We want the biaxial strain in the (0001) plane at which the mean nearest-neighbour distance of VMnB2O6 (R-3) reaches 1.543 Å, within 0.001 Å. MACE-MPA-0 calculations in MACE answer this. The runs exist for -1.2, 0, +1.2 and +2.4 %, and for no other settings.

Run one uses 0 % and yields 1.530 Å. Here stretching a crystal usually moves its atoms apart. Our result is too low, so +2.4 % is the sensible next step. It yields 1.543 Å. The result is within the tolerance, so no further run is needed.